The target is a mean nearest-neighbour distance of 2.5093 Å, within 0.0050 Å. There are 9 crystals of space group Amm2 to choose from. Candidates are calculated one by one, using EAM in LAMMPS. The table below shows the known mean atomic mass of each candidate.

```
candidate    mean atomic mass (u)
Fe6CoPt                     73.64
Fe6Co2NiPt3                 91.41
Co9Cu                       59.39
Fe3Ni5Pt8                  126.35
Fe6CoNi                     56.59
Fe4CoNiPt2                  91.40
Fe6CoPd                     62.55
Ta2Co3Mo3                  103.32
CoCu                        61.24
```

Earlier results for crystals of space group Amm2 show a trend. Those with a higher mean atomic mass mostly have a larger mean nearest-neighbour distance. This guides the choice. Start with Fe6CoPt. The calculation gives 2.4456 Å. The value is too low. The next crystal, Fe6Co2NiPt3, has a higher mean atomic mass: 91.41 u. It gives 2.5114 Å. This crystal meets the target of 2.5093 Å. The search is complete.